### Screening crystals of space group Cm for a given minimum optical phonon frequency

I search 13 crystals of space group Cm for a minimum optical phonon frequency of 63.22 cm⁻¹ ± 2.00 cm⁻¹, calculating one candidate after another with PBE in VASP 6.6.1.

The mean atomic mass is already known for each candidate, as listed below.

<table>
<tr><th>candidate</th><th>mean atomic mass (u)</th></tr>
<tr><td>Ga4SbAs2P</td><td>72.7</td></tr>
<tr><td>Al3Ga2Sb2As3</td><td>68.9</td></tr>
<tr><td>CuAg2TeS3Cl</td><td>67.3</td></tr>
<tr><td>CuAg2TeS3I</td><td>78.7</td></tr>
<tr><td>Y2ScNbO7</td><td>38.9</td></tr>
<tr><td>AlGaIn3Sb5</td><td>105.0</td></tr>
<tr><td>Al3Ga3As2N4</td><td>41.3</td></tr>
<tr><td>Zn3CdO4</td><td>46.6</td></tr>
<tr><td>CuAg2TeS3Br</td><td>72.9</td></tr>
<tr><td>BiSb3Te3Se3</td><td>119.4</td></tr>
<tr><td>YAlIn2N4</td><td>50.2</td></tr>
<tr><td>Al4SbAsP2</td><td>45.8</td></tr>
<tr><td>YSc2AlN4</td><td>32.7</td></tr>
</table>

For crystals of space group Cm, earlier results show mean atomic mass and minimum optical phonon frequency mostly moving in opposite directions: a higher mean atomic mass usually means a lower minimum optical phonon frequency. I pick candidates accordingly. Starting with CuAg2TeS3Cl, I obtain 32.93 cm⁻¹. Below the target, so the next candidate should have a lower mean atomic mass. Zn3CdO4, at 46.6 u, gives 63.77 cm⁻¹. This crystal fits the requirement. Search complete.